Target for TaSi2 (Fddd): lattice parameter c of 8.7999 Å, tolerance 0.0070 Å. The setting varied is share of Ta replaced by Zr. Calculations use CHGNet 0.3.0 in the chgnet package. Only 0, 6.25, 12.5 and 25 % are open for calculation.

At 12.5 % the result is 8.8133 Å. Too high, and the direction is not yet known. Second run at 25 %: 8.9009 Å. The result moved away from the target, so 6.25 %, on the other side, is next: 8.7793 Å. No setting meets the target. 6.25 % and 12.5 % are neighbours, and 8.7999 Å lies between their results, but neither result is within tolerance. The closest is 12.5 % at 8.8133 Å. A straight line between the two results reaches 8.7999 Å at about 10.0 %.